## Screening crystals of three elements for a target Debye temperature

Goal: find which of 12 crystals of three elements has a Debye temperature of 331.3 K, within 10.0 K. The Debye temperature is calculated for one candidate at a time with PET-MAD-S 1.6 in UPET 0.3.1. Known mean nearest-neighbour distance of the candidates, taken from earlier calculations:

<table>
<tr><th>candidate</th><th>mean nearest-neighbour distance (Å)</th></tr>
<tr><td>GaIn5Sb6 (P3m1)</td><td>2.7859</td></tr>
<tr><td>HfPtSi (half-Heusler)</td><td>2.6259</td></tr>
<tr><td>Ga2Ag9Sn (P-3m1)</td><td>2.8920</td></tr>
<tr><td>Cs3RbI4 (Im-3m)</td><td>3.9509</td></tr>
<tr><td>Cu4AgSn (F-43m)</td><td>2.6096</td></tr>
<tr><td>KLuF4 (R-3m)</td><td>2.2625</td></tr>
<tr><td>BaAsH (R3m)</td><td>1.9889</td></tr>
<tr><td>TiGa6W (C2/m)</td><td>2.6371</td></tr>
<tr><td>MgCdSe2 (P-4m2)</td><td>2.5953</td></tr>
<tr><td>Sc3SnC (Pm-3m)</td><td>2.4478</td></tr>
<tr><td>Mo2SiP (P-6m2)</td><td>2.4574</td></tr>
<tr><td>Nb6AlPb (Pm-3)</td><td>2.6389</td></tr>
</table>

Earlier results for crystals of three elements show that those with a larger mean nearest-neighbour distance mostly have a lower Debye temperature. This guides the choice.

The first candidate is Cs3RbI4. Its Debye temperature comes out as 123.9 K.

To raise the result, the next crystal has a smaller mean nearest-neighbour distance: GaIn5Sb6, at 2.7859 Å. Its calculation gives 198.1 K.

That is below the target, so the next candidate should have a smaller mean nearest-neighbour distance: KLuF4, whose mean nearest-neighbour distance is 2.2625 Å. It gives 323.4 K.

That matches the target of 331.3 K within the tolerance. Search done after three runs.